**Screening of crystals of space group Pm-3m for a target effective electron mass**

The question addressed was which of 10 crystals of space group Pm-3m attains an effective electron mass of 0.15 mₑ, within 0.03 mₑ. The effective electron mass was calculated successively for single candidates, using PBEsol with GPAW 26.7.0. From earlier calculations, the following values of band gap are available for the candidates.

| candidate | band gap (eV) |
|---|---|
| Ca3PCl3 | 1.7 |
| Ca3SbN | 0.4 |
| Sr3PbF8 | 5.1 |
| SrPb3F8 | 4.5 |
| Na3AgBr4 | 1.1 |
| Ca3BiCl3 | 1.7 |
| Ca3ZnF8 | 5.0 |
| K3TeF | 2.5 |
| Ca3AsCl3 | 1.7 |
| Ca3SbCl3 | 1.7 |

Among crystals of space group Pm-3m, a larger band gap has mostly been found together with a larger effective electron mass in earlier results. The choice of the next candidate is guided by this.

The calculations began with Ca3AsCl3, whose effective electron mass came out as 0.42 mₑ. The value exceeds the target. Accordingly, Ca3SbN, whose band gap is smaller at 0.4 eV, was calculated next and yielded 0.15 mₑ. This crystal is therefore the one that was sought, and the search is ended.